## Searching crystals that contain bismuth for a chosen volume per atom

The aim is to find, among 13 crystals that contain bismuth, a crystal with a volume per atom of 11.70 Å³, allowing 1.00 Å³. Calculations with PBE in VASP 6.6.1 are done for one candidate after another.

The known mean atomic mass of each candidate is shown below.

| candidate | structure | mean atomic mass (u) |
|---|---|---|
| Ge2BiP3 | P-3m1 | 75 |
| B2Bi3 | F-43m | 130 |
| BiClO | P4/nmm | 87 |
| BiTe2 | I4_1/amd | 155 |
| Sr3Bi | Fm-3m | 118 |
| NbBiF | P4/mmm | 107 |
| Sr3HfBi | P1 | 130 |
| In3Bi2 | P-3m1 | 152 |
| BiH4 | Im-3m | 43 |
| GeBiS2Br | P4/mmm | 85 |
| Bi2TeO3 | P-4m2 | 99 |
| Si2BiTe2 | I4/mmm | 104 |
| BiTe3 | ReO3 type | 148 |

Within crystals that contain bismuth, earlier results link a higher mean atomic mass to a larger volume per atom in most cases, which offers a guide for the search. We begin with BiTe2, for which the calculation gives 46.40 Å³. This is too high, so a crystal with a lower mean atomic mass is chosen next: Ge2BiP3, with a mean atomic mass of 75 u. It gives 19.57 Å³. The last two results, joined by a straight line, point to a mean atomic mass of about 52 u. We take BiH4, whose mean atomic mass of 43 u is closest, and obtain 11.76 Å³. The search thus ends with this crystal, which matches the target of 11.70 Å³ within the tolerance. In total it took three runs.